Finding a crystal with a given Debye temperature among crystals of space group Cmm2

To find which of 12 crystals of space group Cmm2 reaches a Debye temperature of 561 K within 10 K, candidates are calculated in turn with PET-OMat-S in UPET 0.3.1.

For each candidate, the mean nearest-neighbour distance has been computed before. The following table lists these values.

| candidate | mean nearest-neighbour distance (Å) |
|---|---|
| KEuCu5Pd5 | 2.6326 |
| Mg3Zn3Cd2Se8 | 2.5513 |
| Mg3Zn3Cd2Te8 | 2.7517 |
| AlGa3P2N2 | 2.0909 |
| Mg3Zn3Cd2S8 | 2.4257 |
| NiCu3Se2S2 | 2.2772 |
| NbVIr2O8 | 1.9800 |
| Hf2TiNbO8 | 2.0387 |
| SiGe2Sn3C2 | 2.1849 |
| Rb4MoSe2S2 | 2.8388 |
| Ta2NbWMo2 | 2.7768 |
| Zr2NbVO8 | 2.0355 |

Previous work on crystals of space group Cmm2 indicates that a larger mean nearest-neighbour distance usually accompanies a lower Debye temperature. This relation helps decide which candidate to try next. The first candidate is Rb4MoSe2S2, and its Debye temperature comes out as 135 K. The value is below the target. The next candidate therefore has a smaller mean nearest-neighbour distance: Zr2NbVO8, at 2.0355 Å, gives 559 K. This crystal meets the requirement, and the search is complete after two runs.